## The shear modulus of crystals that contain cadmium: a targeted search

The question addressed here is which of 14 crystals that contain cadmium reaches a shear modulus of 25.93 GPa, allowing a deviation of 0.70 GPa. Candidates were calculated singly with Stillinger-Weber in LAMMPS 22 Jul 2025. The following table lists the volume per atom of each candidate, taken from earlier calculations.

\begin{tabular}{lrr}
\hline
candidate & structure & volume per atom (Å³) \\
\hline
Zn2CdHgSe4 & Pm & 25.174 \\
CdHg5Te6 & P31m & 33.745 \\
ZnCd2Hg3Te6 & P3m1 & 32.795 \\
Zn2CdHgTe4 & Cm & 30.951 \\
Cd4TeS3 & Pmm2 & 26.894 \\
ZnCd2Se2S & I-4m2 & 25.016 \\
ZnCd6HgSe8 & P1 & 27.084 \\
Cd5Te2Se2S & R3m & 29.461 \\
Zn5Cd3S8 & Pm & 21.594 \\
Zn3Cd2Te5 & R3m & 30.482 \\
ZnCd3Se3S & Amm2 & 25.596 \\
Zn8Cd2TeSe4S5 & Pm & 22.839 \\
CdZnS2 & P-4m2 & 22.157 \\
Zn4CdHgS6 & Pm & 21.491 \\
\hline
\end{tabular}

In earlier results for crystals that contain cadmium, crystals with a larger volume per atom have mostly shown a lower shear modulus. This observation is used to choose among the candidates.

1. The first candidate is Zn3Cd2Te5, whose shear modulus comes out as 20.58 GPa.
2. To raise the result, a candidate with a smaller volume per atom is needed. Cd4TeS3, at 26.894 Å³, gives 33.72 GPa.
3. Linear estimate from the last two results: a volume per atom of about 29.021 Å³. The closest remaining candidate is Cd5Te2Se2S, at 29.461 Å³. It gives 25.84 GPa.

This is the crystal that was looked for, and the search concludes after three runs.